Target: a density of 5.34 g/cm³ for Co2Ni2RuSi10 (R3m), within 0.02 g/cm³. The setting varied is pressure, and each run is carried out with MS-B86bl in VASP. The permitted settings are fixed at 0, 3, 6 and 12 GPa, and no other values can be requested.

A first calculation at 0 GPa returns 5.18 g/cm³.

Because pressure raises the density and the current value is too low, the workflow selects 3 GPa as the next setting. It returns 5.26 g/cm³.

A straight line through the last two runs reaches the target at about 6.0 GPa. The nearest available setting is 6 GPa, which gives 5.34 g/cm³.

That is within the tolerance of the target value, and no further runs are needed.